For ZrSiO4 (I4_1/amd), the strain along [001] under uniaxial stress is sought at which the volume per atom equals 10.830 Å³ within 0.006 Å³. All runs use PBEsol in the unnamed plane-wave code. The data cover the settings -2.25, -1.5, -0.75 and 0 % and no others.

The first run, at -2.25 %, gives 10.812 Å³.

Given that stretching a crystal usually gives it more volume, and that the present result is too low, the search continues with -0.75 %. The value there is 10.872 Å³.

A straight line through the last two runs reaches the target at about -1.80 %. The nearest available setting is -1.5 %, which gives 10.842 Å³.

Between -2.25 % and -1.5 %, which are neighbours among the available settings, the result passes through 10.830 Å³, yet neither run lands within the tolerance. The search ends with -1.5 % as the closest, at 10.842 Å³. Interpolating linearly gives about -1.80 %.